The task is to find which of 9 crystals that contain magnesium has a formation energy of -2.0463 eV/atom, within 0.0700 eV/atom. For this, the formation energy of one candidate after another is calculated with PBE, using VASP 6.6.1. The volume per atom of each candidate is known from earlier calculations and is listed in the following table.

```
candidate          volume per atom (Å³)
MgCuPBr (P4/mmm)                   18.9
Mg6ZnSn (P4/mmm)                   21.6
Mg2In2O5 (C2/m)                    12.3
Mg2CdHg3O6 (P3m1)                  13.0
LiMg3Ag4 (Im-3m)                   18.0
Mg3Zn3SeS5 (P3m1)                  22.2
LiMgOs2O6 (R32)                    10.5
MgV2GeO8 (Amm2)                    11.8
Dy4MgNi (F-43m)                    26.1
```

In earlier results for crystals that contain magnesium, crystals with a larger volume per atom mostly showed a higher formation energy. Candidates are therefore picked with this trend in mind.

First, MgCuPBr is calculated, and a value of -0.2475 eV/atom is found. The result lies above the target. For this reason MgV2GeO8 is taken next, as its volume per atom is smaller (11.8 Å³). A value of -2.0307 eV/atom is obtained. This crystal is therefore the one that was looked for, and the search is complete.